Density of states near the Fermi level of Ge3Sn (Pmn2_1) as a function of share of Ge replaced by B

Calculations with LDA in CP2K are used to find the share of Ge replaced by B at which the density of states near the Fermi level of Ge3Sn (Pmn2_1) comes to 0.17 states/eV per atom, allowing a deviation of 0.01 states/eV per atom. The available settings are restricted to 0, 4.17, 8.33 and 16.67 %, and no intermediate values can be computed.

The first run, at 4.17 %, gives 0.10 states/eV per atom. This is too low. Since a single run does not show in which direction to proceed, a second run is made at 16.67 %. It gives 0.21 states/eV per atom.

A straight line through the last two runs reaches the target at about 12.1 %. The nearest available setting is 8.33 %, which gives 0.16 states/eV per atom. The deviation from the target is within the tolerance, and the search ends here.